## SrTiO3 (cubic perovskite): adjusting pressure to reach a set band gap

Task: find the pressure at which the band gap of SrTiO3 (cubic perovskite) reaches 1.89 eV, within 0.01 eV. Calculations with LDA in Quantum ESPRESSO 7.5 answer this. The available settings are 0, 5, 10 and 20 GPa, and nothing in between can be run.

Run one: 0 GPa, giving 1.85 eV. Already at an end of the range, the first run gave a value that is too low. That leaves settings on one side only. Next is 10 GPa, which gives 1.92 eV. By a linear estimate, the target lies near 5.7 GPa. The next run uses the nearest setting, 5 GPa, and returns 1.89 eV. Close enough to 1.89 eV. The search stops after three runs.